# Finding the share of As replaced by P that gives TaVSi2As2 (P4mm) the wanted lattice parameter c

Using r2SCAN in the unnamed plane-wave code, we look for the share of As replaced by P at which the lattice parameter c of TaVSi2As2 (P4mm) equals 7.538 Å to within 0.008 Å. Keep in mind that calculations are available only at 0, 25, 50, 75 and 100 %, so the answer has to be one of these settings.

We start at 100 % and obtain 7.497 Å.

A value that is too low at an extreme setting leaves only one direction open. Accordingly, 75 % was examined next, and it gave 7.536 Å. That is close enough to the target of 7.538 Å, and the search ends after two runs.